Runs with MACE-MPA-0 in MACE are used to find the biaxial strain in the (0001) plane at which Sn5Te4Se (R-3m) has a mean nearest-neighbour distance of 3.153 Å, to within 0.001 Å. Calculations are available only at the following settings: -0.5, 0, +0.5 and +1 %.

Starting at 0 %, the result is 3.149 Å. Because stretching a crystal usually moves its atoms apart, a value that is too low points the search towards +0.5 %, where the result is 3.153 Å. The result agrees with the target of 3.153 Å within the tolerance, so the search stops here.